**Films with (11-20) faces that contain arsenic: screening by ionisation energy**

This entry searches 10 films with (11-20) faces that contain arsenic for an ionisation energy of 5.42 eV, allowing a deviation of 0.03 eV. Each candidate is calculated separately with r2SCAN in VASP 6.6.1. Previous calculations have established the mean nearest-neighbour distance of all candidates. The values are collected in the table that follows.

| candidate | crystal structure | film | mean nearest-neighbour distance (Å) |
|---|---|---|---|
| SrAgAs(11-20) | P6_3/mmc | 6.7 Å | 2.752 |
| Ga2BAs3(11-20) | P3m1 | 3.9 Å | 2.188 |
| KAsF6(11-20) | R-3 | 11.1 Å | 1.876 |
| MgBe2As2(11-20) | P-3m1 | 7.5 Å | 2.320 |
| AlGa2As3(11-20) | P3m1 | 4.0 Å | 2.388 |
| AlGaSbAs(11-20) | P3m1 | 8.4 Å | 2.480 |
| AlGaInAs3(11-20) | P3m1 | 4.1 Å | 2.430 |
| GaIn4As5(11-20) | R3m | 8.5 Å | 2.570 |
| GaAlAs2(11-20) | R3m | 12.2 Å | 2.437 |
| B5SbAs4(11-20) | R3m | 3.4 Å | 1.994 |

For films with (11-20) faces that contain arsenic, previous results indicate that the ionisation energy is mostly lower where the mean nearest-neighbour distance is larger. The choice of the next candidate is based on this trend.

The first candidate is SrAgAs(11-20), for which the ionisation energy comes out as 4.08 eV. The value lies below the target. The search therefore turns to AlGaSbAs(11-20), whose mean nearest-neighbour distance of 2.480 Å is smaller, and obtains 5.25 eV. Drawing a straight line through the last two points, one expects the target at a mean nearest-neighbour distance of roughly 2.440 Å. GaAlAs2(11-20), with 2.437 Å, lies nearest to this and yields 5.40 eV. This crystal therefore meets the requirement, and the search ends.